Finding the pressure that gives AlGa3Sb4 (P3m1) the wanted mean nearest-neighbour distance

The goal is a mean nearest-neighbour distance of 2.63 Å for AlGa3Sb4 (P3m1), with a tolerance of 0.01 Å, and the setting we vary is the pressure. Each run is a PBE calculation in GPAW 26.7.0. We can only run the calculation at a fixed set of settings, namely 0, 2, 4 and 6 GPa.

We start at 0 GPa and get 2.69 Å.
The value so far is too high. We know that pressure usually brings the atoms closer together, so the next setting should lie on the side that corrects this. That points to 4 GPa, which gives 2.62 Å.
That meets the target of 2.63 Å within the tolerance. The search took two runs in total.
An interpolation between the runs puts an exact 2.63 Å at roughly 3.43 GPa.